Ga2TeSe (P-6m2): the strain along [1-100] under uniaxial stress is sought at which the minimum direct gap equals 0.64 eV within 0.01 eV. Runs use r2SCAN+rVV10 in the unnamed plane-wave code. Structures: relaxed with PBE+D3(BJ) prior to these calculations. The available settings are limited to -3, -2, -1 and 0 %.

Starting at 0 %, the calculation gives 0.48 eV. The first run used the setting at one end of the range, and its value came out too low. That leaves only the settings on one side, so -2 % is tried next. It gives 0.64 eV. This is within tolerance. The search ends.